Calculations with rev-vdW-DF2 in VASP were used to find the strain along [100] under uniaxial stress at which the transverse strain of MoO3 (Cmcm) came to 0.56 %, to within 0.05 %. Runs were available for -2, -1, +1 and +2 %, and only for these.

A first run was made at +2 %. It gave −0.35 %. It is known that a crystal that is stretched in one direction usually shrinks across it. With the value too low, −1 % was chosen next and gave 0.24 %. The straight line through the last two points crossed the target at about −2.6 %. At −2 %, the nearest setting, the result was 0.56 %. This lay close enough to 0.56 %, and the search was ended after three runs.